## Searching crystals of space group Cm for a chosen minimum direct gap

In this example, the question is which of 13 crystals of space group Cm has a minimum direct gap of 0.505 eV, within 0.080 eV. We calculate the minimum direct gap for one candidate at a time, using PBE in the unnamed plane-wave code. Before we start, let's look at the volume per atom of each candidate, as found in earlier calculations.

| candidate | volume per atom (Å³) |
|---|---|
| Al2Ga3In3N8 | 13.02 |
| Si2SnC3 | 12.35 |
| GaIn5P6 | 25.44 |
| Sc3AlGa2N6 | 12.75 |
| Ga2AsP | 22.22 |
| Sc2AlGaInN5 | 10.99 |
| Sc2Ge2Te5 | 29.50 |
| Ge2SnTe2S | 27.66 |
| CdHgS2 | 26.46 |
| La2TaPO8 | 12.69 |
| ZnCd3Se2S2 | 26.20 |
| Y2TaNO8 | 12.78 |
| AlGa4InN6 | 12.20 |

Since earlier results for crystals of space group Cm show that a larger volume per atom mostly comes with a smaller minimum direct gap, the volume per atom gives us a hint about where to look.

1. First on the list is Al2Ga3In3N8, which gives a minimum direct gap of 0.770 eV.
2. That is too high, so next is a crystal with a larger volume per atom: Ga2AsP, at 22.22 Å³. It gives 0.810 eV.
3. Contrary to expectation, Ga2AsP moved the result away from the target. The volume per atom alone does not decide the outcome, and the search goes on. Because the result is too high, we choose GaIn5P6, whose volume per atom of 25.44 Å³ is larger. Its result is 0.534 eV.

This crystal matches the target, which ends the search after three runs.